We sought which of 8 zirconium-doped crystals that contain copper has a substitution energy of -0.4 eV, within 0.1 eV, calculating the substitution energy one candidate at a time with PBEsol in VASP 6.6.1. The change in volume per atom of each candidate is known from earlier calculations and is listed in the following table.

| candidate | crystal structure | defect | change in volume (%) |
|---|---|---|---|
| NbCuO3 | R-3c | Zr-doped, cell of 40 atoms | 0.971 |
| Cu2ZnSnS4 | I-42m | Zr-doped, cell of 32 atoms | 2.908 |
| LaCuSeO | P4/nmm | Zr-doped, cell of 32 atoms | -1.727 |
| TiNbAl5Cu | P4/mmm | Zr-doped, cell of 32 atoms | 1.487 |
| NaCu2 | cubic Laves | Zr-doped, cell of 24 atoms | -0.479 |
| Ti2CuS4 | spinel | Zr-doped, cell of 28 atoms | 1.687 |
| ScCuTeS | Pmm2 | Zr-doped, cell of 32 atoms | 0.049 |
| CaCu5 | P6/mmm | Zr-doped, cell of 36 atoms | -1.317 |

For zirconium-doped crystals that contain copper, earlier results indicate that the substitution energy is mostly lower where the change in volume per atom is larger. We use this to guide the choice.

For the first candidate, Zr-doped CaCu5, the calculation gives 0.5 eV.

The value lies above the target, and the next candidate, Zr-doped ScCuTeS, has a larger change in volume per atom of 0.049 %. It yields 0.8 eV.

The value for Zr-doped ScCuTeS departs further from the target, against the expected trend, so the change in volume per atom is evidently not the only factor. As the result is too high, Zr-doped Ti2CuS4 was taken next because of its larger change in volume per atom, 1.687 %, and it gives -0.5 eV.

This crystal is therefore the one that was looked for, and the search ends after three runs.